For Si14GePb (P-42m), the in-plane stress should come to −3.0 GPa, within 0.3 GPa. Calculations with PBEsol in VASP 6.6.1 determine the biaxial strain in the (100) plane needed. Calculations are available only at the following settings: -2, -1, +1 and +2 %.

The first run, at −1 %, gives −1.5 GPa. So far the result is too high. It is known that more stretching needs more tensile stress. The search therefore continues with −2 % and obtains −3.2 GPa. The result is close enough to the target of −3.0 GPa, and the search stops here. Between the runs, an interpolation places −3.0 GPa at about −1.88 %.